### A screen of crystals that contain oxygen by effective hole mass

We looked among 13 crystals that contain oxygen for one whose effective hole mass came to 1.743 mₑ, within 0.080 mₑ, calculating one candidate after another with PW91 in GPAW. The calculations started from structures that had already been relaxed with PBE. Earlier calculations had already given the band gap of each candidate, as listed below.

| candidate | band gap (eV) |
|---|---|
| Zn3TeO2 (Cmc2_1) | 0.4 |
| ZrTiSn2O6 (P4mm) | 1.6 |
| VGaO4 (Cmmm) | 0.3 |
| Hf2SiSnO8 (Cmm2) | 2.8 |
| HfGeO3 (Amm2) | 2.5 |
| ScGa3O6 (R3) | 3.1 |
| Li2TaPO6 (R3) | 3.6 |
| CdCO3 (R-3c) | 2.6 |
| Li16Sb2N8O (R-3) | 2.4 |
| Li2Pt4BiAsO8 (P4mm) | 0.5 |
| ZrGeO3 (Amm2) | 2.5 |
| SnSiO4 (C222_1) | 3.0 |
| ZnCO3 (R-3c) | 3.6 |

For crystals that contain oxygen, earlier results suggested that a larger band gap usually meant a larger effective hole mass, so the search followed that lead.

First came Hf2SiSnO8, and its effective hole mass turned out to be 2.047 mₑ.

Since the value was above the target, HfGeO3 was tried next, with a smaller band gap of 2.5 eV. The result was 0.853 mₑ.

The last two points, on a straight line, placed the target at a band gap of about 2.7 eV. Among those left, CdCO3 with 2.6 eV came closest. Its result was 1.796 mₑ.

The match was close enough to 1.743 mₑ, and the search among the crystals ended with this one.